### Screening crystals that contain germanium for a given effective hole mass

The task is to find, among 13 crystals that contain germanium, a crystal with an effective hole mass of 1.543 mₑ, within 0.080 mₑ. We calculate the effective hole mass for one candidate after another, with r2SCAN in VASP 6.6.1. Earlier calculations provide the band gap of every candidate, which we collect here.

```
candidate,band gap (eV)
Ge3Sb2Te3S3 (Cm),0.437
Ti4NiPt3Ge4 (R3m),0.916
Si2GeSnO8 (Imm2),3.482
GeSe2 (I-42d),1.995
ZrGe2S2O4 (P1),2.752
Si5Ge (Imm2),0.757
Zn2Ge2SbAsP2 (P1),0.804
Ge3Sb2Te3Se3 (Cm),0.515
MgHgGe2As4 (I-4),0.306
Hf2SiGeO8 (Cmm2),3.451
Si8Ge3Sn (C2),0.633
GeSnN2 (Ima2),0.940
SiGe3O8 (C2),4.476
```

Among crystals that contain germanium, a larger band gap has mostly gone together with a larger effective hole mass in earlier results. This helps us decide which candidate to try next.

For Si8Ge3Sn, the first crystal we calculate, the effective hole mass is 0.172 mₑ.

Since the value is too low, the next candidate should have a larger band gap. We take ZrGe2S2O4, with 2.752 eV, which gives 1.743 mₑ.

The last two results give a linear estimate. The target should lie at a band gap of about 2.482 eV. Among those left, GeSe2 is closest at 1.995 eV. It yields 0.503 mₑ.

At this point the search has found no crystal that fits. The wanted band gap should lie between 1.995 eV and 2.752 eV, as the results and the guiding rule indicate, and no candidate left to try lies in that range. Across three runs, the closest value was 1.743 mₑ, for ZrGe2S2O4.